Target density of Sr3Ti2SnO9 (P4/mmm) via control of strain along [100] under uniaxial stress

Objective: find the strain along [100] under uniaxial stress at which the density of Sr3Ti2SnO9 (P4/mmm) reaches 5.436 g/cm³ within 0.007 g/cm³. Each run is a PBE calculation in VASP 6.6.1. Runs are available only at the following settings: -2.4, -1.2, 0, +1.2 and +2.4 %.

Starting at +1.2 %, the result is 5.336 g/cm³. The current result is too low. It is known that stretching a crystal usually lowers its density. Accordingly, -1.2 % is chosen next. Result: 5.404 g/cm³. A straight line through the two most recent results crosses the target at approximately -2.3 %. Calculated at -2.4 %: 5.439 g/cm³. This value lies within the tolerance around the target of 5.436 g/cm³, so the search stops here.

Runs, in chronological order:

```
strain (%)  density (g/cm³)
1.2                   5.336
-1.2                  5.404
-2.4                  5.439
```